Calculations with PBEsol, performed in GPAW, are used to determine the share of Cs replaced by Rb at which Cs2AgBiF6 (Fm-3m) attains a volume per atom of 20.14 Å³, to within 0.03 Å³. The set of settings at which calculations were possible is limited to 0, 25, 50, 75 and 100 %.

At 100 %, the initial run yields 19.66 Å³. A value that is too low at an extreme setting leaves only one direction open. Accordingly, 75 % was examined next, and it gave 19.78 Å³. A linear estimate from the last two runs places the target near 0 %. The closest setting that can be used is 0 %, and there the value is 20.21 Å³. The target therefore lies between the results at 0 % and 75 %, and the next calculation is placed at 50 %, between the two. It gives 19.94 Å³. The target falls between the values found at 0 % and 50 %. An intermediate setting, 25 %, is chosen next and gives 20.06 Å³. Between the adjacent settings 0 % and 25 % the result passes the target of 20.14 Å³, but neither lies within the tolerance. The nearest result is that of 0 %, namely 20.21 Å³. By linear interpolation, the target would be reached at about 12 %.

A summary of all runs, in the sequence in which they were made, is provided below.

| share replaced (%) | volume per atom (Å³) |
|---|---|
| 100 | 19.66 |
| 75 | 19.78 |
| 0 | 20.21 |
| 50 | 19.94 |
| 25 | 20.06 |